The question addressed here is which of 10 crystals of space group Cm that contain sulfur has a maximum zone-centre phonon frequency without LO shift of 267 cm⁻¹, within 4 cm⁻¹. The maximum zone-centre phonon frequency without LO shift is calculated with PET-MAD-S 1.6 in UPET 0.3.1, one candidate at a time.

The table below lists the candidates together with their mean atomic masses, which are already known.

<table>
<tr><th>candidate</th><th>mean atomic mass (u)</th></tr>
<tr><td>Cd6Te3SeS2</td><td>100.03</td></tr>
<tr><td>SnPb5Se3S3</td><td>123.98</td></tr>
<tr><td>Pt6Te5S</td><td>153.38</td></tr>
<tr><td>Mg2Zn3Te4S</td><td>78.72</td></tr>
<tr><td>AlGaS3</td><td>38.58</td></tr>
<tr><td>Mg4TeS3</td><td>40.12</td></tr>
<tr><td>Mg2ZnCdS4</td><td>44.33</td></tr>
<tr><td>Cd2HgSeS2</td><td>94.75</td></tr>
<tr><td>Zn2Cd3Se2S3</td><td>72.21</td></tr>
<tr><td>Ge5Te4S</td><td>90.56</td></tr>
</table>

Among crystals of space group Cm that contain sulfur, a higher mean atomic mass has mostly gone with a lower maximum zone-centre phonon frequency without LO shift in earlier results, and the search makes use of this.

Starting with Cd2HgSeS2, the calculation gives a maximum zone-centre phonon frequency without LO shift of 279 cm⁻¹.

The result lies above the target. Moving to a higher mean atomic mass, the next candidate is Cd6Te3SeS2, at 100.03 u, and it gives 264 cm⁻¹.

Cd6Te3SeS2 meets the target with 264 cm⁻¹, after two runs.